This section searches for the biaxial strain in the (0001) plane that gives ZnSnO3 (R-3) a mean nearest-neighbour distance of 2.0862 Å, within 0.0010 Å, using PET-OMat-S in UPET. The available settings are 0, +1, +2 and +3 %. Calculations at any other setting cannot be requested.

We start at 0 % and obtain 2.0593 Å. The current value is too low. Since stretching a crystal usually moves its atoms apart, the next setting has to lie on the side that corrects this, which is +1 %. It gives 2.0680 Å.

Fitting a straight line to the last two runs places the target at about +3.1 %. We take +3 %, the nearest available setting, which yields 2.0864 Å. With that, the target is reached within the tolerance and the workflow stops.